Calculations with PBE, run in VASP, are made one candidate at a time to find which of 13 crystals that contain phosphorus reaches a formation energy of -0.570 eV/atom, within 0.020 eV/atom. For each candidate, the volume per atom is already available from earlier calculations.

```
candidate            volume per atom (Å³)
Al6InAs6P (Imm2)                     23.9
La2Ni4GeP3 (P4mm)                    15.9
Ga6SbPSe4 (C2/m)                     21.1
ZnSnP2 (I-42d)                       23.2
Al2In2SbAs2P (Pmm2)                  27.1
Ca4Co5AsP4 (Cmcm)                    16.6
In4SbAsP2 (Pmm2)                     29.6
Ba2Fe4SbP3 (Amm2)                    19.4
Al3GaB2AsP5 (Cm)                     17.9
LiPSe2 (Cm)                          20.8
Sm2Al6FeP4 (R-3m)                    18.7
CuSnPF (P4/mmm)                      17.9
Ga4SbAsP2 (Cm)                       23.7
```

Among crystals that contain phosphorus, a larger volume per atom mostly goes with a higher formation energy, according to earlier results. The search uses this to choose the next candidate.

1. For ZnSnP2, the first candidate, the calculated formation energy is -0.204 eV/atom.
2. The result lies above the target. The next candidate therefore has a smaller volume per atom: Ca4Co5AsP4, at 16.6 Å³, which gives -0.703 eV/atom.
3. A linear estimate from the last two results places the target near a volume per atom of 18.4 Å³. The closest remaining candidate is Sm2Al6FeP4 (18.7 Å³), which yields -0.567 eV/atom.

This crystal meets the target within the tolerance, which ends the search after three runs.